Calculations with PET-OMat-S in UPET were made, one candidate at a time, to find which of 10 crystals that contain tellurium had a maximum zone-centre phonon frequency without LO shift of 894.1 cm⁻¹ within 10.0 cm⁻¹. Earlier calculations had already given the mean nearest-neighbour distance of every candidate. These values are listed below.

```
candidate    structure  mean nearest-neighbour distance (Å)
WTeO6           P4/mmm                                1.920
Zn6TeSe3S2          Cm                                2.431
Mg2Cd2Te3S        Pmm2                                2.674
In2TeS            R-3m                                2.956
Ge4Te2SeS         P2/m                                2.842
SbAsTe2Se         Imm2                                2.867
Sn4Te2SeS       P4/mmm                                3.099
NbTeO           Pmn2_1                                2.325
Cd4Te2SeS         C2/m                                2.869
Ge2As2Te3S2         Cm                                2.516
```

For crystals that contain tellurium, a larger mean nearest-neighbour distance had mostly gone with a lower maximum zone-centre phonon frequency without LO shift in earlier results, and this was used to decide which candidate to try.

First, Ge4Te2SeS was calculated: 172.4 cm⁻¹. Being too low, the result pointed to a smaller mean nearest-neighbour distance. NbTeO (2.325 Å) was calculated next and gave 458.1 cm⁻¹. Since the value fell short of the target, WTeO6, with its smaller mean nearest-neighbour distance of 1.920 Å, was taken next, giving 895.0 cm⁻¹. That result was within the tolerance, and the search among the crystals ended with this one.